This page records a search among 11 crystals that contain hafnium for a band gap of 2.88 eV, within 0.10 eV. Each candidate is calculated in turn with PBE in GPAW. Prior to these calculations, the structures were relaxed with r2SCAN.

For each candidate, the mean atomic mass is known beforehand. These values are listed here.

| candidate | mean atomic mass (u) |
|---|---|
| Hf3SiO8 (Immm) | 58 |
| ZrHf2TiO8 (Cm) | 52 |
| ZrHfMo2N4 (Pmm2) | 65 |
| HfWSi4 (Cmmm) | 79 |
| CaHf2SnO6 (Amm2) | 61 |
| SrCaHf2O6 (P4mm) | 58 |
| Zr3HfS8 (C222) | 59 |
| HfAl3 (I4/mmm) | 65 |
| ZrHf2TiC2N2 (P4/mmm) | 69 |
| Zr2HfSiO8 (Pmmm) | 43 |
| NaLaHf2O6 (Imm2) | 61 |

The candidates were chosen with the help of a trend seen in earlier results for crystals that contain hafnium: where the mean atomic mass is higher, the band gap is mostly smaller.

For ZrHfMo2N4, the first candidate, a band gap of 0.00 eV is calculated.

Too low a value is found, so the search moves to a lower mean atomic mass. For ZrHf2TiO8, with 52 u, 2.95 eV is obtained.

This crystal matches the target of 2.88 eV within the tolerance and is taken as the result of the search.